## Finding a target volume per atom among crystals of space group Cm

Goal: pick, from 11 crystals of space group Cm, a crystal with a volume per atom of 11.705 Å³ within 0.700 Å³. The volume per atom comes from PBEsol runs in GPAW, one candidate at a time. We have the mean atomic mass for all candidates in advance, as listed here.

```
candidate	mean atomic mass (u)
Ge2BiSb3Te8	124
Hf4Te3S5	105
SnPbTeSe	133
AlB2N3	15
Al5CuIr	56
TiMoH	48
LaScTi2O6	38
Al5Ru3Mo3	66
Zn3Cd3SeS5	64
Cu2HgSiTe3Se	102
SiGeSnC3	43
```

Within crystals of space group Cm, a higher mean atomic mass mostly means a larger volume per atom, as earlier results show. This trend steers the selection.

We start with AlB2N3, which gives 8.651 Å³. Too low. The next choice is LaScTi2O6, with a higher mean atomic mass of 38 u, and it returns 11.992 Å³. That value meets the target, which identifies this crystal and ends the search.